### Selecting from crystals that contain lithium on the basis of density

Among 13 crystals that contain lithium, the aim is to find one with a density of 1.967 g/cm³, within 0.200 g/cm³, by calculating the density with LDA in SIESTA 5.4.2 for one candidate after another. The table below lists the mean atomic mass, already known, for each candidate.

| candidate | structure | mean atomic mass (u) |
|---|---|---|
| LiInSe2 | Pna2_1 | 69.93 |
| Li2Be2SiS | P4mm | 15.34 |
| Li2InSn | Heusler | 61.85 |
| LiZr4CuSb6 | I-42m | 97.16 |
| LiFeAsO4 | Pnma | 28.81 |
| KLiS | P4/nmm | 26.03 |
| LiInI4 | P-3m1 | 104.89 |
| LiTaO3 | R-3 | 47.18 |
| Li2AlPt | F-43m | 58.99 |
| LiTaO3 | P4/mbm | 47.18 |
| LiNbO3 | R-3 | 29.57 |
| Li2AgPSe4 | I-42m | 58.58 |
| LiIn3P2Te2 | P-4m2 | 83.57 |

For crystals that contain lithium, earlier results indicate that the density is mostly higher where the mean atomic mass is higher. The search uses this as a guide.

1. Calculated first, LiTaO3 (P4/mbm) gives 7.146 g/cm³.
2. Too high a result calls for a lower mean atomic mass, and Li2Be2SiS, with 15.34 u, gives 1.955 g/cm³.

The crystal thus meets the target within the tolerance, and the search ended.